Which of 10 crystals of space group P3m1 has a Fermi velocity of 4.343 ×10⁵ m/s, within 0.300 ×10⁵ m/s? The Fermi velocity is calculated for one candidate at a time. The calculations use SCAN in VASP 6.6.1. The structures came from an earlier relaxation. That relaxation used r2SCAN.

No calculation is needed for the mean atomic mass. It is known for every candidate, as listed.

| candidate | mean atomic mass (u) |
|---|---|
| InBSb2 | 92.3 |
| InAg2Au | 131.9 |
| HfMoCN | 75.1 |
| TiMoN2 | 43.0 |
| Ag2PdSn | 110.2 |
| TaNbCN | 75.0 |
| CuAg2Sn | 99.5 |
| Ag2AuSn | 132.9 |
| InAuSb2 | 138.8 |
| In2CO | 64.4 |

Earlier results cover crystals of space group P3m1. In them, the Fermi velocity is mostly higher where the mean atomic mass is higher. This helps decide which candidate to try.

The first candidate is InAg2Au. Its Fermi velocity comes out at 11.381 ×10⁵ m/s. This lies above the target. A lower mean atomic mass should help. In2CO is taken next, with a mean atomic mass of 64.4 u. The result is 4.404 ×10⁵ m/s. The search ends here. This crystal is the one sought.